## Selecting among crystals of four elements by band gap

Which of 11 crystals of four elements has a band gap of 2.312 eV, within 0.090 eV? We answer this by calculating the band gap of one candidate after another with PBE in VASP. For each candidate, the formation energy from earlier calculations is given below.

<table>
<tr><th>candidate</th><th>structure</th><th>formation energy (eV/atom)</th></tr>
<tr><td>Ti2MoSiC2</td><td>P6_3mc</td><td>-0.686</td></tr>
<tr><td>Ti3TaSi2Ge2</td><td>Pmmm</td><td>-0.389</td></tr>
<tr><td>CaZn6CdS8</td><td>P-42m</td><td>-0.879</td></tr>
<tr><td>K3Cr2AgO8</td><td>P-3m1</td><td>-1.810</td></tr>
<tr><td>BaNiCuP2</td><td>I-4m2</td><td>-0.641</td></tr>
<tr><td>ScTaSn2O6</td><td>Amm2</td><td>-2.339</td></tr>
<tr><td>ZrRuPb2O6</td><td>C2/m</td><td>-1.741</td></tr>
<tr><td>MgAlInO4</td><td>R3m</td><td>-2.411</td></tr>
<tr><td>Al4Sb2AsP</td><td>P-42m</td><td>-0.307</td></tr>
<tr><td>CaZnCdTe3</td><td>P3m1</td><td>-0.719</td></tr>
<tr><td>Al2In2SbAs3</td><td>Fmm2</td><td>-0.281</td></tr>
</table>

For crystals of four elements, earlier results indicate that the band gap is mostly smaller where the formation energy is higher. This trend guides the search. The first candidate is Ti2MoSiC2, with a calculated band gap of 0.000 eV. Since the result falls short of the target, the next candidate has a lower formation energy. This is MgAlInO4 (-2.411 eV/atom), which gives 2.472 eV. From the last two results, a linear estimate suggests a formation energy of about -2.299 eV/atom. Among the remaining crystals, ScTaSn2O6 (-2.339 eV/atom) is closest, and its value is 2.343 eV. The search is thus complete after three runs, with this crystal as the result.